The question here is at which pressure the density of Cs2O (R-3m) reaches 4.831 g/cm³, within 0.030 g/cm³. Calculations with r2SCAN in VASP are used to answer it. Calculations can be run only at the following settings: 0, 0.5, 1 and 1.5 GPa.

A first run at 0 GPa gives 4.539 g/cm³. The value so far is too low. Since pressure raises the density, the next run moves to 0.5 GPa, which gives 4.768 g/cm³.

The last step went the right way but not far enough, so the next run is at 1 GPa, further on. It gives 4.922 g/cm³. No available setting meets the tolerance. The target of 4.831 g/cm³ lies between the results for the neighbouring settings 0.5 GPa and 1 GPa, but neither result is close enough. The nearer one is 0.5 GPa, at 4.768 g/cm³. A straight line between the two results reaches 4.831 g/cm³ at about 0.70 GPa.

A complete record of the runs, kept in the order in which they were made, is given below.

```
pressure (GPa)	density (g/cm³)
0	4.539
0.5	4.768
1	4.922
```